The aim is to identify which of 11 crystals of space group Cm has a band gap of 0.4 eV, within 0.1 eV. The band gap is calculated for one candidate at a time with HSE06 in VASP. These calculations start from structures relaxed with a different method, PBEsol. The mean atomic mass of each candidate is already known and is listed below.

```
candidate      mean atomic mass (u)
Ga3In3AsP5                     65.3
Al2In2PN3                      44.6
Au2HgSiTeSe3                  123.4
MnCdTe2                       105.6
AlIn2BP4                       48.9
ScGaN2                         35.7
AlIn3SbP3                      73.3
Ge3Sn2TeSe2S2                  80.5
Ga5AsP4                        54.7
ScGa3N4                        38.8
Ga2In4Sb2AsP3                  84.2
```

The choice of candidates is guided by earlier results for crystals of space group Cm, in which a higher mean atomic mass mostly goes with a smaller band gap.

The search begins with Ga3In3AsP5, giving 1.3 eV. Since the value was above the target, Ga2In4Sb2AsP3 was tried next, with a higher mean atomic mass of 84.2 u. The result was 0.6 eV. As the last result is too high, MnCdTe2, with a higher mean atomic mass (105.6 u), was calculated next and gave 2.3 eV. Contrary to expectation, MnCdTe2 gave a result further from the target, so the mean atomic mass cannot serve as the sole guide. Further candidates are considered. To bring the value down, the search moved to a higher mean atomic mass: Au2HgSiTeSe3, with 123.4 u, gave 0.4 eV. The result lies within the tolerance, and the crystal is taken as the one that was looked for.